### Setting the biaxial strain in the (001) plane for a given volume per atom of ScTaO4 (Cmmm)

This page records a search for the biaxial strain in the (001) plane that gives ScTaO4 (Cmmm) a volume per atom of 12.098 Å³, within 0.030 Å³. All runs were made with PBEsol in VASP. The runs are restricted to -1.6, -0.8, 0, +0.8 and +1.6 %.

The first run is made at −0.8 %, and 11.702 Å³ is obtained. Because stretching a crystal usually gives it more volume, a value that is too low indicates on which side the next setting should lie. The setting +0.8 % was taken and yielded 11.969 Å³. The linear estimate from the last two runs is about +1.57 %. At +1.6 %, the closest setting available, 12.108 Å³ is obtained. The target of 12.098 Å³ is reached within the tolerance. No further settings were tried.